The task is to find one of 16 crystals of two elements whose density is 5.62 g/cm³, within 0.20 g/cm³. The density is obtained from calculations with PBEsol0 in VASP, made for a single candidate at a time. The mean atomic mass is already known for every candidate and is listed in the table below.

\begin{tabular}{lr}
\hline
candidate & mean atomic mass (u) \\
\hline
PbS (rock salt) & 120 \\
ZnSe (zinc blende) & 72 \\
AgBr (rock salt) & 94 \\
GaAs (zinc blende) & 72 \\
BAs (zinc blende) & 43 \\
ZnS (zinc blende) & 49 \\
CdSe (zinc blende) & 96 \\
CdO (rock salt) & 64 \\
HgS (zinc blende) & 116 \\
GaP (zinc blende) & 50 \\
SiC (zinc blende) & 20 \\
HgS (WC type) & 116 \\
MoP (WC type) & 63 \\
InTe (rock salt) & 121 \\
HfC (rock salt) & 95 \\
GaSb (zinc blende) & 96 \\
\hline
\end{tabular}

The candidates are chosen with a rule drawn from earlier results for crystals of two elements, in which those with a higher mean atomic mass have mostly shown a higher density. For the first candidate, InTe, the density is found to be 7.09 g/cm³. To bring the result down, a crystal with a lower mean atomic mass is chosen, namely CdSe at 96 u, and it yields 5.67 g/cm³. This meets the target 5.62 g/cm³ within the tolerance, and the search among the crystals concludes after two runs.